Share of N replaced by As required for a target lattice parameter c in AlGa2N3 (Pm)

This search determines the share of N replaced by As that gives AlGa2N3 (Pm) a lattice parameter c of 7.71 Å within 0.10 Å. Each run is a PBEsol calculation in VASP. The available settings are limited to 0, 66.7, 83.3 and 100 %.

At 83.3 %, the first calculation gives 9.42 Å.

Too high so far. To find out which way to go, a second run is made at 0 %, with the result 7.72 Å.

The value falls inside the tolerance, which ends the search.